The density of OsSb2 (Pnnm) depends on the strain along [100] under uniaxial stress. Which strain along [100] under uniaxial stress gives 11.19 g/cm³, within 0.01 g/cm³? PBEsol calculations in VASP 6.6.1 are used to find out. Runs are available only at -2, -1, 0, +1 and +2 %.

Run 1 at -1 % gives 11.33 g/cm³. The value so far is too high. Since stretching a crystal usually lowers its density, the next setting is 0 %. It gives 11.28 g/cm³. A linear estimate from the last two runs puts the target at about +1.8 %. The next run is at +2 %, the nearest setting. Result: 11.19 g/cm³. This is within the tolerance. The search ends.